# Finding the biaxial strain in the (010) plane that gives ZrHfTi2Se8 (C222) a chosen mean nearest-neighbour distance

This section determines the biaxial strain in the (010) plane that brings the mean nearest-neighbour distance of ZrHfTi2Se8 (C222) to 2.534 Å within 0.002 Å. The calculations use GFN1-xTB in tblite 0.8.0. We can run the calculation only at -2.25, -1.5, -0.75 and 0 %.

At 0 %, the starting point, the calculation yields 2.556 Å.

So far the value is too high. Given that stretching a crystal usually moves its atoms apart, the search turns to −0.75 %, where the calculation yields 2.546 Å.

Drawing a straight line through the last two results, we expect the target at about −1.65 %. The nearest setting we can use is −1.5 %, which yields 2.534 Å.

Here the result reaches the target of 2.534 Å within the tolerance, and the search ends.

The runs discussed so far are summarised in the following table, in chronological order.

```
strain (%)  mean nearest-neighbour distance (Å)
0                                         2.556
−0.75                                     2.546
−1.5                                      2.534
```